One candidate at a time, r2SCAN calculations in VASP 6.6.1 give the ionisation energy of 11 sheets that contain aluminium, until one reaches 5.538 eV within 0.030 eV. Previous calculations supply the following values of band gap:

| candidate | band gap (eV) |
|---|---|
| AlBP2 | 1.91 |
| AlGa3Te4 | 1.35 |
| Al4Se3S | 2.29 |
| AlBSb2 | 0.91 |
| Al6TeSe5 | 2.34 |
| Al3BN4 | 3.52 |
| AlN | 3.47 |
| Al4GaInTe3Se3 | 2.16 |
| AlBAs2 | 1.82 |
| Al2GaIn3Te2Se4 | 1.92 |
| AlBN2 | 3.90 |

Previous work on sheets that contain aluminium shows that their band gaps and ionisation energies mostly increase together, which guides the selection.

For Al3BN4, calculated first, the result is 5.581 eV. The last value is too high. A smaller band gap points to Al6TeSe5, at 2.34 eV, which gives 5.476 eV. Too low. The next candidate should have a larger band gap, so we take AlN (3.47 eV). Its result is 5.557 eV. This crystal is therefore the one sought, and the search ends after three runs.